Searching crystals of two elements for a wanted value of isotopically pure lattice thermal conductivity at 300 K

Using PET-OMat-S+D3(BJ) in UPET 0.3.1, we calculated the isotopically pure lattice thermal conductivity at 300 K of one candidate at a time, looking among 12 crystals of two elements for a value of 20 W/(m K) within 4 W/(m K).

We already had the mean atomic mass for all candidates, as shown in the table.

```
candidate    structure  mean atomic mass (u)
BaSe3             Cmcm                    94
GaAs       zinc blende                    72
OsSe2             Pnnm                   116
BeSe       zinc blende                    44
MoS2          P6_3/mmc                    53
RuAs2             Pnnm                    84
BaF2          fluorite                    58
WSe2               R3m                   114
FeSe2             Pnnm                    71
HfS2         CdI2 type                    81
GeO2            rutile                    35
GaP           wurtzite                    50
```

Earlier data on crystals of two elements showed a higher mean atomic mass mostly paired with a lower isotopically pure lattice thermal conductivity at 300 K. The next candidate was chosen with this in mind.

The search started with HfS2. Its isotopically pure lattice thermal conductivity at 300 K was 11 W/(m K). Since the value was below the target, the search moved to a lower mean atomic mass with FeSe2, at 71 u, which gave 40 W/(m K). Being too high, the result led to the choice of GaAs, a crystal with a higher mean atomic mass of 72 u, which yielded 36 W/(m K). After three runs, the search was stopped. The results gathered and the guiding rule placed the mean atomic mass of the wanted crystal between 72 u and 81 u, but no remaining candidate had a value there. Of the crystals computed, HfS2 came closest, with 11 W/(m K).